Target volume per atom search across crystals that contain hafnium

Goal: find which of 11 crystals that contain hafnium has a volume per atom of 14.733 Å³, within 0.200 Å³. We calculate the volume per atom one candidate at a time with SevenNet-0 in SevenNet.

Known beforehand for all candidates, the mean atomic mass is:

| candidate | structure | mean atomic mass (u) |
|---|---|---|
| HfWN | P3m1 | 125.4 |
| HfS | WC type | 105.3 |
| BaHfAl2O6 | I-42m | 46.6 |
| Hf2Co21B6 | Fm-3m | 57.2 |
| BaNaHfBiO6 | F-43m | 64.4 |
| Zr2HfPb3O9 | Cmmm | 75.1 |
| ZrHf3N2 | Amm2 | 109.1 |
| CaSc2HfO6 | P4/mmm | 40.4 |
| HfTa4NbN6 | Cm | 89.9 |
| ZrHf2GeO8 | P2/m | 54.1 |
| ZrHfSi4 | C2/m | 63.7 |

Earlier results for crystals that contain hafnium show that those with a higher mean atomic mass mostly have a larger volume per atom. This guides the choice of candidates. ZrHf3N2 goes first, with a volume per atom of 15.775 Å³. Above target, so a lower mean atomic mass is next: HfS (105.3 u) gives 17.226 Å³. The value for HfS drifts away from the target. The mean atomic mass guides the search only in part, and we proceed. We need a lower value and turn to Zr2HfPb3O9, with a lower mean atomic mass of 75.1 u. It returns 14.783 Å³. The result meets the target of 14.733 Å³, so this crystal is the answer.